**Films that contain antimony screened for a given ionisation energy**

The task was to find which of 16 films that contain antimony had an ionisation energy of 5.013 eV, within 0.030 eV. The ionisation energy was calculated with r2SCAN in VASP for one candidate at a time. The geometries came from an earlier relaxation with PBE.

We started from the band gap of the candidates, which earlier calculations had already provided, as given below.

```json
[
  {"candidate": "MgSiSb2(010)", "crystal structure": "Pna2_1", "film": "13.5 Å", "band gap (eV)": 0.97},
  {"candidate": "Ga3Sb2As(100)", "crystal structure": "Imm2", "film": "8.6 Å", "band gap (eV)": 0.93},
  {"candidate": "CdSb(001)", "crystal structure": "Pbca", "film": "8.7 Å", "band gap (eV)": 0.96},
  {"candidate": "Al5GaSb6(010)", "crystal structure": "Cm", "film": "13.2 Å", "band gap (eV)": 0.95},
  {"candidate": "GaAlSb2(11-20)", "crystal structure": "P3m1", "film": "8.8 Å", "band gap (eV)": 1.18},
  {"candidate": "Al2In2SbP3(11-20)", "crystal structure": "–", "film": "8 Å, Sb at the surface", "band gap (eV)": 1.61},
  {"candidate": "Ga5Sb2As3(110)", "crystal structure": "–", "film": "10 Å, Sb at the surface", "band gap (eV)": 0.61},
  {"candidate": "GaIn2SbP2(11-20)", "crystal structure": "P3m1", "film": "8.5 Å", "band gap (eV)": 1.17},
  {"candidate": "AlGaBiSb(11-20)", "crystal structure": "–", "film": "9 Å, Bi at the surface", "band gap (eV)": 0.77},
  {"candidate": "Ga5Sb2As2P(100)", "crystal structure": "Imm2", "film": "8.3 Å", "band gap (eV)": 1.20},
  {"candidate": "ZnSnSb2(110)", "crystal structure": "I-42d", "film": "9.0 Å", "band gap (eV)": 0.25},
  {"candidate": "Sb4Te5Se(010)", "crystal structure": "C2/m", "film": "8.5 Å", "band gap (eV)": 1.02},
  {"candidate": "Al2GaSb3(11-20)", "crystal structure": "P3m1", "film": "8.8 Å", "band gap (eV)": 0.97},
  {"candidate": "Al3Ga2SbAs4(11-20)", "crystal structure": "R3m", "film": "8.2 Å", "band gap (eV)": 1.24},
  {"candidate": "NaSbSeS(11-20)", "crystal structure": "R3m", "film": "10.2 Å", "band gap (eV)": 1.26},
  {"candidate": "B2SbP(11-20)", "crystal structure": "P3m1", "film": "3.5 Å", "band gap (eV)": 0.99}
]
```

The choice of the next candidate followed earlier results for films that contain antimony, in which a larger band gap was mostly accompanied by a higher ionisation energy.

The search began with Ga3Sb2As(100). Its ionisation energy was calculated as 4.904 eV. The value fell short of the target, so the search turned to a crystal with a larger band gap, Sb4Te5Se(010) at 1.02 eV. The result was 5.096 eV. Since the value was too high, the next candidate had a smaller band gap. This was Al5GaSb6(010), with a band gap of 0.95 eV, and it gave 5.001 eV. This crystal met the requirement, and no further candidates were checked.